**Screening the density of states near the Fermi level of crystals with the cubic Laves structure**

Which of 10 crystals with the cubic Laves structure reaches a density of states near the Fermi level of 1.23 states/eV per atom, to within 0.03 states/eV per atom? Candidates are calculated in turn with vdW-DF-cx in SIESTA.

Each candidate comes with a known mean atomic mass, listed here.

| candidate | mean atomic mass (u) |
|---|---|
| HfCd2 | 134.44 |
| HfZn2 | 103.08 |
| HfNi2 | 98.63 |
| CaNi2 | 52.49 |
| ScAl2 | 32.97 |
| HfTa2 | 180.13 |
| HfHg2 | 193.22 |
| CaLi2 | 17.99 |
| CaIr2 | 141.51 |
| NaAg2 | 79.58 |

Among crystals with the cubic Laves structure, a higher mean atomic mass mostly goes with a higher density of states near the Fermi level, according to earlier results. The search uses this trend to pick the next candidate.

First, HfNi2 is calculated, giving a density of states near the Fermi level of 0.65 states/eV per atom. This is too low, so a crystal with a higher mean atomic mass is next: HfTa2, with 180.13 u. It gives 2.11 states/eV per atom. The last two results, taken along a straight line, suggest a mean atomic mass of roughly 131.01 u. Among the candidates left, HfCd2 with 134.44 u is the closest match and gives 1.25 states/eV per atom. With this result the crystal sought is found, and no further candidates are examined.